We look for the share of S replaced by Se that brings the lattice parameter a of Li2SO4 (P2_1/c) to 8.61 Å, with a tolerance of 0.01 Å. Each run uses PBEsol in the unnamed plane-wave code. Only the settings 0, 25, 50, 75 and 100 % are available for runs.

At 75 %, the first calculation yields 8.67 Å. The value is above the target. A single run gives no direction, so you try 100 % next and get 8.73 Å. Drawing a straight line through the last two results puts the target near 50 %. The run at 50 %, the nearest setting, gives 8.61 Å. That meets the target within the tolerance. The search ends here, after three runs.